Picking out one of the crystals that contain silicon by its band gap

The task here is to pick out, from 12 crystals that contain silicon, one with a band gap of 2.80 eV to within 0.10 eV. The band gap is calculated one crystal after another, using PBEsol in GPAW 26.7.0. The geometries used here were relaxed with PBE first.

The candidates, with their mean atomic mass, which is known already:

| candidate | mean atomic mass (u) |
|---|---|
| Cu2HgSiS4 (I-4) | 60.5 |
| Si4Ge3Sn3 (Cm) | 68.6 |
| TiSiO4 (R-3m) | 23.3 |
| NaSi (I4_1/acd) | 25.5 |
| Si3Pb3N8 (Pm) | 58.4 |
| SiO2 (Fd-3m) | 20.0 |
| Ni2Pd2SiGe3 (Pm) | 72.0 |
| NiSi (zinc blende) | 43.4 |
| SiGe4PbN8 (C2/m) | 45.6 |
| SiGeO4 (P-3m1) | 27.5 |
| CoPd2RuSi8 (P2/m) | 49.8 |
| Si2GeSnO8 (P3) | 31.3 |

The choice leans on earlier results for crystals that contain silicon, where a higher mean atomic mass has mostly meant a smaller band gap. First candidate: CoPd2RuSi8. Its band gap comes out at 0.00 eV. The result is below the target, so the next candidate should have a lower mean atomic mass. TiSiO4 has 23.3 u and comes out at 3.23 eV. A linear estimate from the two most recent results suggests a mean atomic mass of approximately 26.8 u. The nearest remaining candidate is SiGeO4, with 27.5 u, which yields 3.58 eV. Against the rule of thumb, SiGeO4 moved away from the target. Mean atomic mass is a guide, not the whole story. Going to a higher mean atomic mass because the value is too high: Si2GeSnO8, mean atomic mass 31.3 u, result 2.74 eV. This result fits, so this crystal is the answer and the search ends.